Screening crystals of space group Pm-3m that contain oxygen by shear modulus

To find a crystal with a shear modulus of 56.9 GPa (within 2.0 GPa) among 9 crystals of space group Pm-3m that contain oxygen, I ran PBEsol calculations in GPAW, one candidate after another.

For each candidate, the formation energy is known from earlier work, and I've listed it below.

```
candidate  formation energy (eV/atom)
Ca4Se3O                       −2.0270
Ca4SeO3                       −2.3950
Sr3PbO                        −1.5203
Ca3CdO4                       −2.5463
Ba4Se3O                       −1.9730
Mg3ZnO4                       −2.4224
Ca3GeO                        −1.6113
Ca3PbO                        −1.6309
Ba3PbO                        −1.4244
```

I chose candidates with one trend in mind: in earlier results for crystals of space group Pm-3m that contain oxygen, those with a higher formation energy tend to have a lower shear modulus.

1. Ca4Se3O was calculated first and gave a shear modulus of 39.0 GPa.
2. The value falls short, which calls for a lower formation energy. Mg3ZnO4, with −2.4224 eV/atom, gave 111.3 GPa.
3. Too high, so I moved to a crystal with a higher formation energy, namely Ca4SeO3 (−2.3950 eV/atom), which gave 57.6 GPa.

This crystal fits the target, so no further candidates needed checking.